## Finding the pressure that sets the band gap of Sn2SeS3 (Cm)

We seek the pressure that brings the band gap of Sn2SeS3 (Cm) to 0.516 eV. The tolerance is 0.009 eV. Calculations use LDA in VASP 6.6.1. Structural relaxation was done separately, with r2SCAN+D3(BJ). Calculations are available only at 0, 1.5, 3 and 6 GPa.

The first run, at 0 GPa, gives 0.599 eV.

The search began at an end of the available settings. That result exceeds the target. The next candidate is 3 GPa, on the only side left. It yields 0.516 eV. This value is close enough to 0.516 eV. The search is complete after two runs.